This section describes a search for the biaxial strain in the (001) plane that brings the volume per atom of GeSe (rock salt) to 20.94 Å³, with a tolerance of 0.10 Å³. All runs use AM05 in VASP. Runs are restricted to the settings -1.5, 0, +1.5 and +3 %.

The initial setting is 0 %, for which the calculation gives 21.57 Å³. Because stretching a crystal usually gives it more volume and the current value is too high, −1.5 % is chosen for the next run. It yields 20.95 Å³. This result is accepted as within the tolerance, and the search is concluded.